**Screening crystals that contain hafnium for a chosen formation energy**

Which of 12 crystals that contain hafnium reaches a formation energy of -1.552 eV/atom, within 0.100 eV/atom? Each candidate is calculated in turn with TPSS in VASP 6.6.1. The following table gives, for each candidate, the mean nearest-neighbour distance obtained in earlier calculations.

\begin{tabular}{lrr}
\hline
candidate & structure & mean nearest-neighbour distance (Å) \\
\hline
HfVFe2 & Heusler & 2.5903 \\
BaSrHfTiO6 & Pmm2 & 2.1371 \\
HfTaGe2 & P4/mmm & 2.6433 \\
ZrHf3N2 & Amm2 & 2.2306 \\
Sr2HfTiO6 & P4/mmm & 2.1477 \\
Sr2HfGeO6 & Fm-3m & 2.1101 \\
Hf2SeN2 & P-3m1 & 2.2841 \\
Ca2HfPbO6 & P4/mmm & 2.2275 \\
ZrHfN2F2 & P-4m2 & 2.2283 \\
ZrHfB2 & P4/mmm & 2.4280 \\
Hf2SN2 & P-3m1 & 2.2534 \\
Y4HfTi2SnO14 & C2/m & 2.0592 \\
\hline
\end{tabular}

The choice is guided by earlier results for crystals that contain hafnium, in which the formation energy is mostly higher where the mean nearest-neighbour distance is larger.

1. Starting with Hf2SN2, the result is -1.811 eV/atom.
2. The result is too low, which points to a larger mean nearest-neighbour distance. The next candidate is therefore Hf2SeN2, with a mean nearest-neighbour distance of 2.2841 Å, and it gives -1.724 eV/atom.
3. This result is too low, so a crystal with a larger mean nearest-neighbour distance is taken next: ZrHfB2, with a mean nearest-neighbour distance of 2.4280 Å. It gives -0.429 eV/atom.

After three runs, the search closes without a match. The guiding rule and the data gathered point to a mean nearest-neighbour distance between 2.2841 Å and 2.4280 Å, but none of the remaining candidates lies there. The nearest value obtained was that of Hf2SeN2, at -1.724 eV/atom.